## Which pressure gives PdTe2 (CdI2 type) the Fermi velocity we want

Here's the question. At what pressure does the Fermi velocity of PdTe2 (CdI2 type) reach 6.37 ×10⁵ m/s, within 0.01 ×10⁵ m/s? We answer it with PBE calculations in ABINIT 10.8.3. Runs are possible at 0, 0.5, 1 and 2 GPa. That's the full list.

At 0 GPa, the result is 6.30 ×10⁵ m/s. That's our starting point. Too low at the extreme setting. So we can drop that end and look only the other way. 0.5 GPa is next. The result is 6.37 ×10⁵ m/s. This one is within the tolerance. So we are finished. It took two runs.